**The mean nearest-neighbour distance of crystals that contain mercury and the search for a given value**

Among 11 crystals that contain mercury, I looked for one with a mean nearest-neighbour distance of 2.810 Å, within 0.030 Å, calculating the mean nearest-neighbour distance with MACE-MPA-0 in MACE for one candidate at a time. The known values of mean atomic mass for the candidates are these:

```
candidate           mean atomic mass (u)
ZnHgSeS (R3m)                      94.25
K2HgO2 (I4/mmm)                    62.16
Mn6ZnHgCN (P4/mmm)                 62.16
TiHgPt2 (Heusler)                 159.65
HgSnCO (R3m)                       86.83
MgHg3Te4 (Cm)                     142.06
Lu2HgO4 (I4/mmm)                   87.79
Hg6PbS7 (R3m)                     116.80
HgS (rock salt)                   116.33
Hg2BiBr (P3m1)                    172.52
ZnCd2HgS4 (Pm)                     77.38
```

In earlier results for crystals that contain mercury, the mean atomic masses and mean nearest-neighbour distances mostly rise together, a higher mean atomic mass going with a larger mean nearest-neighbour distance. I used this when choosing among the candidates. The first candidate was Mn6ZnHgCN, for which the mean nearest-neighbour distance came out as 2.112 Å. To bring the value up, the next crystal needed a higher mean atomic mass. I took MgHg3Te4, with 142.06 u, and the result was 2.855 Å. To bring the value down, the next crystal needed a lower mean atomic mass. I took HgS, with 116.33 u, and the result was 2.796 Å. That result identifies the crystal I was looking for, and no further candidates were examined.